Our aim was to find a candidate among 11 films with (110) faces with an electron affinity within 0.08 eV of 3.79 eV. The calculations were done one crystal at a time in VASP with HSE06. Before these calculations, the crystal structures had been relaxed with PBEsol.

We start from the band gaps of the candidates, which were calculated before:

| candidate | crystal structure | film | band gap (eV) |
|---|---|---|---|
| ZrPtGe(110) | half-Heusler | 8.7 Å | 0.34 |
| NaBr(110) | rock salt | 4.2 Å | 5.03 |
| In3SbAs2(110) | – | 13 Å, Sb at the surface | 0.97 |
| InAs(110) | – | 13 Å, As at the surface | 1.21 |
| ZnS(110) | zinc blende | 15.2 Å | 3.60 |
| PbCl2(110) | fluorite | 7.3 Å | 4.11 |
| Ga2AsP(110) | – | 8 Å, As at the surface | 1.64 |
| GaCuTe2(110) | I-42d | 8.5 Å | 1.60 |
| BeSe(110) | zinc blende | 5.4 Å | 2.65 |
| Lu2Si2O7(110) | C2/m | 15.9 Å | 5.80 |
| CdCN2(110) | I-42d | 3.4 Å | 3.70 |

Earlier results for films with (110) faces show that those with a larger band gap mostly have a smaller electron affinity. We used this to guide which candidate to try.

We started with Lu2Si2O7(110), which gives 2.04 eV. The value is below the target, so we picked Ga2AsP(110), which has a smaller band gap (1.64 eV). Its result is 3.78 eV. So this is the crystal we were looking for.